The target is an effective electron mass of 0.65 mₑ, within 0.03 mₑ, among 10 crystals of space group Amm2. Calculations with TPSS in VASP 6.6.1 were done for one candidate at a time. Before these calculations, the structures were relaxed using a different method, PBEsol. Values of the band gap from earlier calculations are available for all the candidates and are listed in the table.

| candidate | band gap (eV) |
|---|---|
| K4Ag2BiAs | 1.168 |
| Y3BiSe2O4 | 1.851 |
| Y3BiSeSO4 | 2.136 |
| Zn3CdO4 | 0.406 |
| ZrHfSn2Pb4O12 | 2.396 |
| K5PS4Cl2 | 3.088 |
| Y3BiS2O4 | 2.443 |
| K2PtI3Br | 1.331 |
| Ba2TiPbO6 | 0.830 |
| K2PtIBr3 | 1.423 |

The choice of candidates was guided by earlier results for crystals of space group Amm2, in which a larger band gap is mostly accompanied by a larger effective electron mass. For the first candidate, Y3BiSeSO4, the effective electron mass is 0.95 mₑ. As this is too high, a crystal with a smaller band gap was needed, and K2PtI3Br, at 1.331 eV, gives 0.59 mₑ. Based on a straight line through the last two results, the band gap needed is about 1.465 eV. The closest remaining candidate is K2PtIBr3 (1.423 eV), giving 0.65 mₑ. This is within the tolerance, so this crystal is the one that was being looked for.